RbCl (rock salt): finding the pressure that gives the wanted density

The task: find the pressure at which RbCl (rock salt) has a density of 2.863 g/cm³, within 0.010 g/cm³. We use r2SCAN in VASP for each run. The calculations can be done at 0, 0.5, 1 and 1.5 GPa. No other settings are available.

Our first setting is 0 GPa. It gives 2.780 g/cm³. The last value was too low. Since pressure raises the density, the right move is toward 0.5 GPa. The result there is 2.857 g/cm³. That is within the tolerance, so the search stops here.